## Locating the strain along [001] under uniaxial stress at which Al2O3 (C2/m) reaches a target uniaxial stress

Al2O3 (C2/m): the strain along [001] under uniaxial stress is sought at which the uniaxial stress equals -3.5 GPa within 0.7 GPa. Runs use MACE-MPA-0 in MACE 0.3.16. Runs are available only at -2.4, -1.2, +1.2 and +2.4 %.

The search begins at +1.2 %, with a result of 3.5 GPa. The last result was too high. Given that more stretching needs more tensile stress, -1.2 % is chosen next. It yields -3.6 GPa. This is within tolerance. The search ends.